The bulk modulus of NaCl (rock salt) should come to 20.8 GPa, within 0.5 GPa. The question is which share of Cl replaced by I achieves this, and PBE calculations in VASP 6.6.1 settle it. Runs were possible at a fixed set of values, namely 0, 25, 75 and 100 %.

The first run, at 0 %, gives 24.7 GPa.

Starting at one end of the range gave a value above the target. The search can now only go in one direction. It continues with 75 %. The result there is 17.0 GPa.

A linear estimate from the last two runs puts the target near 38 %. We run at 25 %, the nearest setting. The result is 21.0 GPa.

This result is close enough to the target of 20.8 GPa. The search is over after three runs.